Setting the volume per atom of TaNb2P3 (Fdd2) by adjusting the biaxial strain in the (001) plane

This search targets a volume per atom of 15.8 Å³ (within 0.1 Å³) for TaNb2P3 (Fdd2) by varying the biaxial strain in the (001) plane. All runs use PET-OMAD-S in UPET. I could only run calculations at -0.75, 0, +0.75 and +1.5 %, so the answer is restricted to these settings.

A first calculation at +0.75 % results in 15.6 Å³. At this point my result was too low. It is known that stretching a crystal usually gives it more volume, so the next setting I chose was +1.5 %, and it yielded 15.8 Å³. This is close enough to 15.8 Å³ to meet the tolerance, and I stopped there.